The mean nearest-neighbour distance of SiGe7 (Pmm2) depends on the biaxial strain in the (100) plane. The aim is a value of 2.488 Å, within 0.002 Å. The runs use PBE in GPAW. Calculations are available only at -1, 0, +1 and +2 %.

The search starts at −1 %. The result is 2.450 Å. A result that is too low calls for a change of setting. The change is chosen because stretching a crystal usually moves its atoms apart. +1 % is taken next. It yields 2.478 Å. A linear estimate gives about +1.7 %. The run is made at +2 %, as close as the settings allow. The result is 2.488 Å. The result matches the target of 2.488 Å within the tolerance. No further run is needed.